Target: a lattice parameter a of 6.704 Å for HfCo2 (cubic Laves), to within 0.006 Å, by varying the pressure. Calculations were done with PET-OMAD-S in UPET. Calculations can only be run at the following settings: 0, 3, 6, 9 and 12 GPa.

The run at 3 GPa comes out at 6.739 Å. The current value is too high. As pressure usually shortens the lattice parameters, 9 GPa is the sensible next step, and it gives 6.677 Å.

Drawing a straight line through the last two results suggests about 6.4 GPa. The nearest setting we can use is 6 GPa, giving 6.708 Å. That falls within the tolerance, which ends the search after three runs.

The runs described above are listed below in the order in which they were carried out.

| pressure (GPa) | a (Å) |
|---|---|
| 3 | 6.739 |
| 9 | 6.677 |
| 6 | 6.708 |